One at a time, 11 films with (110) faces that contain chlorine are calculated with r2SCAN in VASP until one has an electron affinity of 1.028 eV, within 0.100 eV.

Earlier calculations give the mean nearest-neighbour distance of each candidate:

| candidate | crystal structure | film | mean nearest-neighbour distance (Å) |
|---|---|---|---|
| CsCl(110) | CsCl type | 14.1 Å | 3.554 |
| CuCl(110) | zinc blende | 3.8 Å | 2.221 |
| Cs2SnCl6(110) | Fm-3m | 7.3 Å | 2.697 |
| LiCl(110) | rock salt | 3.6 Å | 2.293 |
| TlCl(110) | rock salt | 11.2 Å | 3.102 |
| Na3BrCl2(110) | I4/mmm | 8.6 Å | 2.787 |
| Cs2NaInCl6(110) | Fm-3m | 14.8 Å | 2.757 |
| Rb2ICl(110) | P4/mmm | 8.8 Å | 3.472 |
| CsTlICl(110) | P4mm | 3.4 Å | 3.152 |
| CaBrCl(110) | P2/m | 3.5 Å | 2.724 |
| SrCaPCl(110) | P4/mmm | 12.1 Å | 2.879 |

Among films with (110) faces that contain chlorine, a larger mean nearest-neighbour distance mostly goes with lower values of electron affinity, according to earlier results. The search uses this.

Calculated first, CaBrCl(110) gives 1.947 eV.

This is more than the target, which points toward a larger mean nearest-neighbour distance. CsTlICl(110), with 3.152 Å, gives 1.836 eV.

The value is too high, so Rb2ICl(110) is tried next for its larger mean nearest-neighbour distance of 3.472 Å. It gives 1.189 eV.

The last two results, joined by a straight line, suggest a mean nearest-neighbour distance of about 3.552 Å. Among the rest, CsCl(110) (3.554 Å) is nearest. It gives 0.521 eV.

The results so far and the rule that guided the search place the wanted mean nearest-neighbour distance between 3.472 Å and 3.554 Å, but no untried candidate falls in that range. The closest result, after four runs, was that of Rb2ICl(110), at 1.189 eV.